Which of the crystals that contain aluminium has the wanted effective electron mass

This search goes through 13 crystals that contain aluminium to find an effective electron mass of 0.509 mₑ, within 0.020 mₑ. We calculate the effective electron mass with PBEsol in FLEUR MaX-R8.1 for one crystal at a time. Earlier calculations provide the following values of the minimum direct gap for the candidates.

| candidate | structure | minimum direct gap (eV) |
|---|---|---|
| AlInO3 | R3c | 2.4 |
| AlGa2P3 | P3m1 | 1.9 |
| GaAl3N4 | P3m1 | 3.3 |
| AlB2N3 | I-4m2 | 3.4 |
| ScAl2InN4 | Pm | 2.3 |
| AlInAs2 | P-4m2 | 0.6 |
| Al2InSbAs2 | I-4m2 | 0.6 |
| ScAlIn2N4 | R-3m | 1.8 |
| Al2MoO6 | P-31m | 2.2 |
| AlGaAsP | P3m1 | 1.2 |
| YAlO3 | R32 | 4.3 |
| LiAlO2 | R-3m | 6.5 |
| Sc2AlGaO6 | P-6m2 | 3.4 |

To choose among the candidates, the search uses what earlier results show for crystals that contain aluminium, namely that a larger minimum direct gap mostly comes with a larger effective electron mass.

1. For YAlO3, the first candidate, the calculated effective electron mass is 0.485 mₑ.
2. Since the value is too low, we choose LiAlO2, with a larger minimum direct gap of 6.5 eV. The calculation gives 0.513 mₑ.

The crystal thus fulfils the condition, and the search ends after two runs.